Crystals of three elements: looking for a given bulk modulus

This search goes through 11 crystals of three elements to find one with a bulk modulus of 56.7 GPa within 8.0 GPa. Candidates are calculated one by one using MACE-MPA-0+D3(BJ) in MACE. We start from the formation energy of each candidate, which earlier calculations provide. The table shows the values.

```
candidate        formation energy (eV/atom)
In5Sb2As3 (R3m)                     -0.1035
WSeS (P6_3mc)                       -0.7572
LuGa3O6 (Cm)                        -2.5138
HfSn2Se6 (C2/m)                     -0.7022
CuSO3 (P2_1/m)                      -0.7425
ScAlN2 (Pmn2_1)                     -1.6350
Hf5SiN8 (R-3m)                      -1.5633
BiSbSe3 (R3m)                       -0.3757
HfSi5N8 (R-3m)                      -1.0862
ScInO3 (R32)                        -2.7620
TlSbO2 (P4mm)                       -1.1981
```

Earlier results for crystals of three elements show that those with a higher formation energy mostly have a lower bulk modulus. We use this to guide the choice.

Our first candidate, LuGa3O6, gives a bulk modulus of 137.8 GPa.

Too high. We pick ScAlN2, whose formation energy is higher at -1.6350 eV/atom, and obtain 157.4 GPa.

The result for ScAlN2 breaks the rule of thumb, a reminder that the formation energy is not the only factor. The search continues. To bring the result down, we choose HfSn2Se6, whose formation energy of -0.7022 eV/atom is higher. Its result is 26.6 GPa.

Fitting a straight line to the last two results gives a formation energy of about -0.9169 eV/atom. The best match left is WSeS (-0.7572 eV/atom), which comes out at 59.7 GPa.

This is the one we were looking for, found after four runs.